# The density of crystals of space group Pm-3m: locating a target value

Among 10 crystals of space group Pm-3m, one is to be found whose density equals 5.90 g/cm³ within a tolerance of 0.20 g/cm³. The candidates are calculated one after another, with r2SCAN+D4 in VASP. The search is guided by the mean atomic mass, which is known for each candidate and given in the table below.

```
candidate,mean atomic mass (u)
Na3TeF,43
Bi,209
Sb,122
Se,79
BaMg3O4,34
As,75
S,32
K4ICl3,49
In,115
Ba3MgO4,63
```

For crystals of space group Pm-3m, earlier results indicate that the density is mostly higher where the mean atomic mass is higher. This trend is used in choosing the next candidate.

The first candidate is In, and its density is found to be 6.84 g/cm³. Since the result exceeds the target, the next candidate should have a lower mean atomic mass. Se is chosen (79 u), and 5.97 g/cm³ is obtained. This result is within the tolerance of the target, so the search among the crystals is complete.